Goal: find the pressure at which Nb5Si3 (I4/mcm) has a shortest interatomic distance of 2.391 Å within 0.001 Å, using PBEsol calculations in the unnamed code. Runs are possible only at -2, -1, 0, 0.3, 0.7, 1.5, 3, 5, 7.5 and 10 GPa.

A first calculation at 5 GPa returns 2.379 Å. It is known that pressure usually brings the atoms closer together. With the current value too low, that points to 0.3 GPa, and the run there gives 2.395 Å. A straight line through the last two runs reaches the target at about 1.48 GPa. The nearest available setting, 1.5 GPa, gives 2.391 Å. The target of 2.391 Å is met within the tolerance, and the search is complete after three runs.